Which biaxial strain in the (0001) plane brings the strain normal to the plane of GaN (wurtzite) to its target value

Our aim was to locate the biaxial strain in the (0001) plane at which GaN (wurtzite) has a strain normal to the plane of -0.27 %, allowing a deviation of 0.06 %, and we did this through a series of PET-OMat-S calculations in UPET. Our runs are restricted to -1.5, -0.75, +0.75 and +1.5 %, which means any answer must come from among these points.

At +1.5 %, the first calculation returned -0.58 %. The value obtained so far was too low, and since a crystal that is stretched in a plane usually gets thinner across it, the search moved to -0.75 %, which gave 0.29 %.

A linear estimate from the latest two points places the target at roughly +0.70 %, and the run at the nearest setting, +0.75 %, returned -0.29 %. The result matches the target of -0.27 % within the tolerance, and with three runs made the search was finished.

To close this part of the report, the table below sets out each run in the order in which it was made.

| strain (%) | normal strain (%) |
|---|---|
| 1.5 | -0.58 |
| -0.75 | 0.29 |
| 0.75 | -0.29 |